# Finding the thickness of a film with (111) faces at which Cu3Pt (Cu3Au type) reaches a wanted mean nearest-neighbour distance

We look for the thickness of a film with (111) faces at which Cu3Pt (Cu3Au type) has a mean nearest-neighbour distance of 2.5558 Å (to within 0.0004 Å), using PET-OMAD-S in UPET. Runs can be performed at 4.3, 6.5, 8.6 and 10.8 Å, but not at any intermediate setting.

We start at 4.3 Å, which gives 2.5265 Å.

Our first choice was an extreme setting, and its result was too low. All remaining candidates therefore lie on one side, and 6.5 Å comes next, with a result of 2.5548 Å.

Going further in the same direction, to 10.8 Å, yields 2.5645 Å.

The results at 6.5 Å and 10.8 Å bracket the target. At 8.6 Å, between the two, we obtain 2.5557 Å.

This matches the target of 2.5558 Å within the tolerance, so the search ends.